Among 11 films that contain arsenic, we look for a work function of 4.753 eV, to within 0.060 eV, running r2SCAN in the unnamed plane-wave code for one candidate after another.

From earlier calculations, each candidate has a known mean nearest-neighbour distance:

```
candidate	crystal structure	film	mean nearest-neighbour distance (Å)
BaHfAs2(11-20)	R-3m	6.0 Å	2.788
Hf4BiAsP2(11-20)	P-6m2	3.7 Å	2.589
CuAsS(001)	Pnma	8.0 Å	2.200
SrPtAs(11-20)	P6_3/mmc	10.7 Å	2.665
PtSbAs(001)	P2_13	9.3 Å	2.511
FeAs2(100)	Pnnm	13.1 Å	2.317
CuGeAsSe(11-20)	R3m	5.9 Å	2.374
CdGeAsP(11-20)	R3m	6.1 Å	2.410
Bi2As(11-20)	–	14 Å, As at the surface	2.715
Sc5As4Se(110)	I4/m	6.0 Å	2.609
MoAs2(010)	C2/m	9.8 Å	2.541
```

For films that contain arsenic, a larger mean nearest-neighbour distance has mostly gone with a smaller work function in earlier results. The choice is guided by that. Starting with CdGeAsP(11-20) gives 5.159 eV. That is too high, so a crystal with a larger mean nearest-neighbour distance is next: MoAs2(010), whose mean nearest-neighbour distance is 2.541 Å. It gives 4.687 eV. From the last two results, a straight line points to a mean nearest-neighbour distance near 2.523 Å. Running PtSbAs(001), at 2.511 Å, gives 5.043 eV. Search closed without a match. Based on the results so far and the rule guiding the search, the wanted crystal should have a mean nearest-neighbour distance between 2.511 Å and 2.541 Å, but no untried candidate falls in that range. The closest result was that of MoAs2(010), at 4.687 eV.